### Selecting from films that contain cobalt by density of states near the Fermi level

Among 11 films that contain cobalt, a crystal with a density of states near the Fermi level of 0.641 states/eV per atom, within 0.030 states/eV per atom, is sought. The candidates are calculated individually with PBEsol in GPAW 26.7.0. Earlier calculations provide the mean nearest-neighbour distance for every candidate, as given in the following table.

<table>
<tr><th>candidate</th><th>crystal structure</th><th>film</th><th>mean nearest-neighbour distance (Å)</th></tr>
<tr><td>TaCo3(111)</td><td>Cu3Au type</td><td>4.1 Å</td><td>2.4301</td></tr>
<tr><td>Co2MoB4(001)</td><td>Immm</td><td>18.5 Å</td><td>1.9253</td></tr>
<tr><td>Nb3Co2Mo(110)</td><td>Fmm2</td><td>6.4 Å</td><td>2.4687</td></tr>
<tr><td>CoSi(110)</td><td>CsCl type</td><td>9.7 Å</td><td>2.3321</td></tr>
<tr><td>CoNiCu(100)</td><td>Imm2</td><td>4.9 Å</td><td>2.3642</td></tr>
<tr><td>Co3Ge2(11-20)</td><td>P-6m2</td><td>5.8 Å</td><td>2.3529</td></tr>
<tr><td>Co2Pd(110)</td><td>–</td><td>7 Å, Pd at the surface</td><td>2.3997</td></tr>
<tr><td>Sc3CoC4(010)</td><td>Immm</td><td>10.7 Å</td><td>1.8181</td></tr>
<tr><td>CoAg(110)</td><td>P4/nmm</td><td>3.9 Å</td><td>2.4545</td></tr>
<tr><td>CaCo2As2(101)</td><td>I4/mmm</td><td>7.4 Å</td><td>2.3788</td></tr>
<tr><td>TiCoSi(010)</td><td>Pnma</td><td>5.5 Å</td><td>2.3492</td></tr>
</table>

Previous calculations on films that contain cobalt show that a higher density of states near the Fermi level is mostly found together with a larger mean nearest-neighbour distance. The next candidate is chosen with this in mind.

1. Calculation begins with Sc3CoC4(010), which gives 0.525 states/eV per atom.
2. The result is too low, so a crystal with a larger mean nearest-neighbour distance is taken next: Co2MoB4(001), with a mean nearest-neighbour distance of 1.9253 Å. It gives 0.351 states/eV per atom.
3. The result for Co2MoB4(001) moved away from the target, contrary to the rule of thumb, so mean nearest-neighbour distance is not all that matters. The search continues. Since the value falls short of the target, the next candidate has a larger mean nearest-neighbour distance. This is CoSi(110) (2.3321 Å), which yields 0.638 states/eV per atom.

This crystal therefore meets the requirement, and the search concludes after three runs.